Using PBEsol in PySCF 2.15.1, we look for the pressure that brings the Fermi velocity of AlBiAsP (Pmm2) to 5.686 ×10⁵ m/s, within 0.005 ×10⁵ m/s. The set of allowed settings is limited to 0, 0.5, 1 and 2 GPa.

The search begins with a run at 2 GPa, which gives 5.793 ×10⁵ m/s. The first run used a setting at one end of the range, and its value came out too high. Only settings on one side remain, so the next run uses 1 GPa. It gives 5.747 ×10⁵ m/s. A straight line through the last two runs reaches the target at about -0.33 GPa. The nearest available setting is 0 GPa, which gives 5.688 ×10⁵ m/s. This meets the tolerance, and the search finishes.